**Finding the pressure that gives LiGeBO4 (I-4) a wanted minimum direct gap**

We want the minimum direct gap of LiGeBO4 (I-4) to be 5.001 eV, within 0.008 eV, and vary the pressure to get there. The calculations use LDA in ABINIT. All structures used here come from an earlier relaxation with PBEsol. Possible runs are restricted to the settings 0, 1.5, 3 and 6 GPa.

At 3 GPa the result is 5.040 eV. That is higher than wanted, but from one run the direction is unclear. A run at 1.5 GPa gives 5.000 eV.

With this, the target 5.001 eV is met within the tolerance. The search is complete. Between the runs, an interpolation puts the exact value of 5.001 eV at about 1.54 GPa.